## A wanted electron affinity among films that contain arsenic: search notes

I go through 14 films that contain arsenic one by one, calculating the electron affinity with PBE in VASP, until one is within 0.1 eV of 3.7 eV. The geometries come from an earlier relaxation with PBEsol. Earlier calculations give the following band gap for the candidates:

| candidate | crystal structure | film | band gap (eV) |
|---|---|---|---|
| Al2B3AsN6(11-20) | – | 8 Å, As at the surface | 2.621 |
| Al2BiAs(11-20) | P3m1 | 8.5 Å | 0.992 |
| BeGeAs2(11-20) | P3m1 | 3.8 Å | 1.428 |
| Al3AsP2(11-20) | P3m1 | 5.9 Å | 0.338 |
| AlGaIn2As4(010) | Cm | 10.4 Å | 0.824 |
| Zr4As4C(100) | I4/mmm | 9.3 Å | 0.299 |
| GaIn2Sb2As(100) | Imm2 | 8.8 Å | 0.779 |
| Al4GaSbAs4(11-20) | R3m | 8.2 Å | 0.882 |
| AlGa2As3(010) | Imm2 | 12.1 Å | 0.898 |
| AlInSbAs(11-20) | P3m1 | 13.0 Å | 0.825 |
| BaZn2As2(101) | – | 12 Å, As at the surface | 0.400 |
| GaIn2As3(11-20) | P3m1 | 8.4 Å | 0.978 |
| CaCdAsBr(11-20) | P-6m2 | 9.6 Å | 1.504 |
| Al2B3As5(11-20) | R3m | 7.2 Å | 0.590 |

For films that contain arsenic, earlier results suggest that the electron affinity is mostly smaller where the band gap is larger. I pick candidates on that basis.

The first crystal I calculate is Al2B3AsN6(11-20), with an electron affinity of 3.2 eV. That is below the target. I move to a smaller band gap and take CaCdAsBr(11-20) (1.504 eV), which gives 3.0 eV. For CaCdAsBr(11-20) the value went the wrong way despite its band gap, so the rule of thumb does not hold every time. The search continues. Since the value is too low, I pick GaIn2Sb2As(100), whose band gap is smaller at 0.779 eV. Result: 3.8 eV. This is the crystal sought. Search finished after three runs.